# Finding the biaxial strain in the (001) plane that gives MgSiO3 (Cmcm) a chosen minimum direct gap

We want to know the biaxial strain in the (001) plane at which MgSiO3 (Cmcm) has a minimum direct gap of 5.32 eV, to within 0.03 eV. The runs below were done with LDA in Quantum ESPRESSO 7.5. The crystal structures were relaxed beforehand with a different method, HSE06. Calculations are available only at the following settings: -3, -2, -1 and 0 %.

At −2 %, the first run gives 5.52 eV.

That is too high, and one run alone does not show which way to go, so a second run is made at −1 %. It gives 5.34 eV.

The result lies within the tolerance, and no further runs are needed.